The question is at which pressure the change in volume per atom of Sc3InN4 (R-3m) reaches −6.43 %, within 0.30 %. I approached it with PET-OMAD-S calculations in UPET 0.3.1. Please keep in mind that only 5, 10, 15 and 20 GPa can be computed. Intermediate settings are not accessible.

At 20 GPa, the calculation gives −8.29 %. Since the starting point was an extreme setting and the result was too low, the search can only move in one direction. The next candidate is 15 GPa, and it yields −6.52 %. This meets the target within the tolerance. The search is complete after two runs.